**Which biaxial strain in the (110) plane gives BaTiO3 (cubic perovskite) the wanted mean nearest-neighbour distance**

The aim was to find the biaxial strain in the (110) plane at which the mean nearest-neighbour distance of BaTiO3 (cubic perovskite) reached 2.14 Å, within 0.01 Å. Calculations with SevenNet-0 in SevenNet were used. Runs were possible only at -4.5, -3, -1.5 and 0 %.

The search started at -4.5 %, which gave 2.12 Å.

It is known that stretching a crystal usually moves its atoms apart. Because the current value was too low, -1.5 % was chosen next. It gave 2.16 Å.

The last two results, joined by a straight line, pointed to about -3.0 %. The nearest setting was -3 %, which gave 2.14 Å.

That met the target of 2.14 Å within the tolerance, which closed the search.